Which of 12 crystals of space group P-3m1 has a density of 2.34 g/cm³, within 0.20 g/cm³? We calculate the density with PBE in the unnamed plane-wave code, one candidate at a time. Our starting point is the mean atomic mass of each candidate, listed below.

| candidate | mean atomic mass (u) |
|---|---|
| AlO6 | 18 |
| Ge2Cl | 60 |
| Sr2AlO | 55 |
| MgS | 28 |
| Sb2Se5 | 91 |
| Ga3Sb | 83 |
| Au2I3 | 155 |
| Al6O | 25 |
| Ti2H3 | 20 |
| Y2TaN3 | 67 |
| Ca2Ti2N | 38 |
| MgCd5O6 | 57 |

Among crystals of space group P-3m1, a higher mean atomic mass mostly goes with a higher density, according to earlier results. This guides our next pick. We start with MgS, whose density comes out at 2.55 g/cm³. Too high. A lower mean atomic mass should help, so we try Al6O (25 u) and get 2.90 g/cm³. Contrary to the rule of thumb, Al6O takes us further from the target. Clearly, the mean atomic mass is not all that counts. We need a lower value, so we choose AlO6, with a lower mean atomic mass of 18 u. Its result is 2.35 g/cm³. With this crystal the search is complete after three runs, since it is the one we are looking for.